# Matching a wanted bulk modulus within crystals that contain indium

Out of 9 crystals that contain indium, which has a bulk modulus of 41.4 GPa, within 7.0 GPa? I computed candidates one after another with PET-OMat-S+D3(BJ) in UPET. Here are the candidates with their mean nearest-neighbour distance, taken from earlier calculations:

| candidate | structure | mean nearest-neighbour distance (Å) |
|---|---|---|
| Ga4InAs4P | I-4 | 2.4373 |
| Sc7InN8 | P2/m | 2.2312 |
| GaIn3Sb4 | P-43m | 2.7403 |
| Al2Ga5InAs8 | Cm | 2.4659 |
| InAgBr4 | P2_1/c | 2.6841 |
| CsInP2S6 | Imm2 | 2.2919 |
| YAlIn2N4 | Ama2 | 2.0135 |
| Sc4GaInN6 | C2/m | 2.2102 |
| In2IBr | C2/m | 3.1398 |

The choice uses a trend from earlier results for crystals that contain indium: where the mean nearest-neighbour distance is larger, the bulk modulus is mostly lower. First up: Sc4GaInN6, giving 200.9 GPa. Since the value is too high, the next candidate is GaIn3Sb4, whose mean nearest-neighbour distance is larger (2.7403 Å). Result: 43.7 GPa. So this one matches 41.4 GPa, and the search ends here.